Target: density of Mo6C5 (C2/m) equal to 8.325 g/cm³ ± 0.010 g/cm³, varying the biaxial strain in the (001) plane. Method: PBE, run in VASP. The set of permitted settings is restricted to -0.8, 0, +0.8 and +1.6 %.

Starting at +1.6 %, the result is 8.239 g/cm³. The setting 0 % is chosen next, since the value so far is too low and stretching a crystal usually lowers its density. The calculation at 0 % gives 8.407 g/cm³. A straight line through the last two runs reaches the target at about +0.78 %. The nearest available setting is +0.8 %, which gives 8.324 g/cm³. The tolerance is met, and no further runs are needed. The search took three runs.

The following table lists each run described above, in the order performed.

| strain (%) | density (g/cm³) |
|---|---|
| 1.6 | 8.239 |
| 0 | 8.407 |
| 0.8 | 8.324 |